At what pressure does the Young's modulus of CsCl (CsCl type) come to 37.85 GPa, within 2.00 GPa? To find out, calculations were run with PBEsol in Quantum ESPRESSO 7.5. Calculations are available only at the settings 0, 1.5, 3, 4.5 and 6 GPa.

Starting at 4.5 GPa, the calculation produces 52.45 GPa. The value is above the target, and one result alone does not indicate the direction to go. A second run at 1.5 GPa gives 36.87 GPa. This is close enough to the target of 37.85 GPa, and the search stops. Interpolation between the runs suggests that 37.85 GPa is reached precisely at about 1.69 GPa.